### Finding a given transverse speed of sound within crystals of three elements

One at a time, 11 crystals of three elements are calculated with rev-vdW-DF2 in CP2K 2026.2 until one reaches a transverse speed of sound of 2.604 km/s, within 0.070 km/s.

For each candidate, the volume per atom from earlier calculations is as follows:

\begin{tabular}{lr}
\hline
candidate & volume per atom (Å³) \\
\hline
Ge4SeS3 (R3m) & 21.97 \\
Cd2TeSe (P4/mmm) & 26.13 \\
CaHfAs2 (R-3m) & 22.80 \\
Sc2ZnPd (Heusler) & 18.14 \\
SrHfN2 (R-3m) & 14.28 \\
Sn5Te4Se (I4/mmm) & 32.55 \\
Sn2TeSe (P4/mmm) & 31.12 \\
Mg2AlIn (P2/m) & 22.34 \\
Hg5Te4Se (I4/mmm) & 28.28 \\
ScInN2 (P3m1) & 15.22 \\
Sc3GaC (Pm-3m) & 17.69 \\
\hline
\end{tabular}

In earlier results for crystals of three elements, those with a larger volume per atom mostly have a lower transverse speed of sound. The choice of candidate follows this trend. The first candidate is Sn2TeSe, with a transverse speed of sound of 2.100 km/s. Below the target. Next is Hg5Te4Se, whose volume per atom is smaller at 28.28 Å³, giving 1.427 km/s. The result for Hg5Te4Se moved away from the target, against the rule of thumb, so the volume per atom is not all that counts. The search goes on. Since the result lies below the target, Ge4SeS3 comes next, with a smaller volume per atom of 21.97 Å³. Its value is 2.428 km/s. This is too low, so the next candidate has a smaller volume per atom: Sc2ZnPd, at 18.14 Å³. It gives 2.571 km/s. After four runs, Sc2ZnPd gives 2.571 km/s, meeting the target.